## Finding the share of Se replaced by S that gives BaSe2 (C2/c) a target band gap

Which share of Se replaced by S brings the band gap of BaSe2 (C2/c) to 2.77 eV, within 0.06 eV? PBE0 calculations in VASP give the answer. Relaxation of the structures was done earlier with LDA, not with the method used here. Settings are limited to 0, 25, 62.5, 87.5 and 100 %.

First run at 25 %: 2.37 eV.
Too low. One run gives no direction, so the second is at 62.5 %, giving 2.75 eV.
The result is within tolerance, which ends the search after two runs.